Question: which of 8 films that contain tin has an ionisation energy of 5.23 eV, within 0.06 eV? The ionisation energy is calculated one candidate at a time with LDA in VASP.

The candidates and their band gaps, as found in earlier calculations, are as follows.

| candidate | crystal structure | film | band gap (eV) |
|---|---|---|---|
| SnS2(110) | I-42d | 7.6 Å | 1.256 |
| Sr2HfSnO6(100) | I4/m | 11.3 Å | 2.809 |
| BeSnAs2(11-20) | R3m | 7.9 Å | 0.257 |
| ZnSnO3(001) | C2/m | 5.8 Å | 2.012 |
| Si2Ge2SnC(100) | Imm2 | 3.8 Å | 0.821 |
| GeSnS2(010) | Cm | 7.7 Å | 0.724 |
| TiSnO4(100) | I-4m2 | 5.7 Å | 2.134 |
| MgSnN2(11-20) | R3m | 8.4 Å | 0.163 |

In earlier results for films that contain tin, band gap and ionisation energy mostly rise together: a larger band gap goes with a higher ionisation energy. The next candidate is chosen on that basis. The search starts at Sr2HfSnO6(100), which gives an ionisation energy of 6.38 eV. Above target. Next is ZnSnO3(001), with a smaller band gap of 2.012 eV: 7.94 eV. The rule of thumb fails for ZnSnO3(001): its result moved away from the target. So band gap is not the only factor. The search goes on. To bring the value down, MgSnN2(11-20) is chosen for its smaller band gap (0.163 eV). Result: 5.23 eV. The result is close enough to 5.23 eV, and the search ends with this crystal.